**WMoTe2Se2 (P3m1) and the biaxial strain in the (0001) plane needed for a target band gap**

This search asks which biaxial strain in the (0001) plane gives WMoTe2Se2 (P3m1) a band gap of 0.537 eV, to within 0.010 eV. Each step is a rev-vdW-DF2 calculation in Quantum ESPRESSO 7.5. We can compute the crystal only at -1.5, 0, +1.5 and +3 %.

Starting at 0 %, we get 0.487 eV. We are below the target but cannot yet tell which way to move, so the next run uses +1.5 % and returns 0.442 eV. Drawing a straight line through the two latest points puts the target near -1.7 %. At -1.5 %, the nearest setting we can use, the value is 0.538 eV. The value falls inside the tolerance around the target, which ends the search after three runs.